**Finding the strain along [100] under uniaxial stress that gives La2Ga8Co (P4/mmm) a wanted density**

The question here concerns La2Ga8Co (P4/mmm): what strain along [100] under uniaxial stress brings its density to 6.777 g/cm³, give or take 0.008 g/cm³? Calculations with r2SCAN, carried out in VASP 6.6.1, provide the answer. The calculations, however, can only be carried out at -2, -1, 0, +1 and +2 %, and at no other settings.

The first run, at 0 %, gives 6.861 g/cm³. The result up to this point is too high. It is known that stretching a crystal usually lowers its density, so the setting has to be shifted accordingly, and with +2 % the calculation gives 6.777 g/cm³. With this result inside the tolerance, the search stops, having taken two runs in total.